# The strain normal to the plane of Al2InN3 (Cm) and the biaxial strain in the (100) plane needed to hit the target

I wanted to find the biaxial strain in the (100) plane at which Al2InN3 (Cm) has a strain normal to the plane of 0.65 % (tolerance 0.10 %), so I ran VASP 6.6.1 with PBE at several settings. The settings available to me are -1.6, -0.8, +0.8 and +1.6 %, and nothing in between.

My first run, at +1.6 %, gave -1.20 %. The last result was too low, and since a crystal that is stretched in a plane usually gets thinner across it, +0.8 % was the sensible next setting. That run gave -0.61 %. Following a straight line through the last two results, I expected the target near -0.91 %. So I tried -0.8 %, the nearest setting, and got 0.62 %. This is close enough to 0.65 %, and the search ended with that run.

For reference, this table lists every run from above in the order it was made.

```
strain (%)  normal strain (%)
1.6                     -1.20
0.8                     -0.61
-0.8                     0.62
```